**Finding the pressure that gives Li2TaNbO6 (P4/m) a chosen mean nearest-neighbour distance**

The question here is at which pressure the mean nearest-neighbour distance of Li2TaNbO6 (P4/m) reaches 2.0601 Å, within 0.0010 Å. I answered it with MACE-MPA-0 calculations in MACE 0.3.16. We were limited to runs at 0, 1.5, 3 and 6 GPa.

At 1.5 GPa, the first run gives 2.0656 Å.
So far the result is too high. Since pressure usually brings the atoms closer together, the next setting should be 6 GPa. The run with 6 GPa gives 2.0481 Å.
Following a straight line through the last two points, the target lies near 2.9 GPa. The next run is therefore at 3 GPa. It gives 2.0595 Å.
This is within the tolerance. The search is complete.

The table below lists all runs described above, in the order they were made.

<table>
<tr><th>pressure (GPa)</th><th>mean nearest-neighbour distance (Å)</th></tr>
<tr><td>1.5</td><td>2.0656</td></tr>
<tr><td>6</td><td>2.0481</td></tr>
<tr><td>3</td><td>2.0595</td></tr>
</table>